The task is to find the pressure that brings the Fermi velocity of GeSn2C (Pmm2) to 8.45 ×10⁵ m/s, within 0.04 ×10⁵ m/s. Each run is an LDA calculation in PySCF. Structure relaxation was done separately, with PBEsol. Runs are available only at 0, 1.5, 3 and 4.5 GPa.

The first run, at 0 GPa, gives 7.70 ×10⁵ m/s.

The first run used an extreme setting. Its value is too low. Only settings on one side remain. The next run uses 3 GPa. It gives 8.21 ×10⁵ m/s.

Draw a straight line through the last two results. It meets the target near 4.4 GPa. We run the nearest setting, 4.5 GPa, and get 8.43 ×10⁵ m/s.

This falls within the tolerance. No further runs are needed.

The table lists every run described above, in the order in which it was made.

```
pressure (GPa)	mean Fermi velocity (×10⁵ m/s)
0	7.70
3	8.21
4.5	8.43
```